### Finding a crystal with a given density among crystals that contain phosphorus

The question is this. Which of 11 crystals that contain phosphorus has a density of 3.443 g/cm³, within 0.080 g/cm³? The density is calculated for one candidate at a time, with PET-OMat-S in UPET 0.3.1. For every candidate, the mean atomic mass is already known. The table lists it.

```
candidate            mean atomic mass (u)
Al2Ga3As2P3 (R3m)                    50.6
Si2GeP4 (P2_1/m)                     36.1
Pr3BePTe4 (P-43m)                   108.1
CdGeP2 (R3m)                         61.7
Ga6As3P2N (P31m)                     59.9
Al3In2P5 (Imm2)                      46.5
ScCo3Rh3P4 (Pm)                      59.5
Al3GaAs2P2 (R3m)                     45.3
AlSb2P3 (Imm2)                       60.6
In5As2P3 (Imm2)                      81.7
Al2In2SbAsP2 (Pmm2)                  67.8
```

We draw on earlier results for crystals that contain phosphorus. In these, a higher mean atomic mass usually comes with a higher density. The search is guided accordingly.

A first calculation, for In5As2P3, gives a density of 4.901 g/cm³.

This is too high. The next candidate should have a lower mean atomic mass. We take Ga6As3P2N, with a mean atomic mass of 59.9 u. It gives 4.880 g/cm³.

The value is too high. A lower mean atomic mass is called for, so Si2GeP4 comes next (36.1 u). The result is 2.657 g/cm³.

A straight line through the two latest results suggests a mean atomic mass of about 44.5 u. Since Al3GaAs2P2 lies nearest, at 45.3 u, it is calculated next. The value is 3.390 g/cm³.

The search is complete after four runs. This is the crystal sought.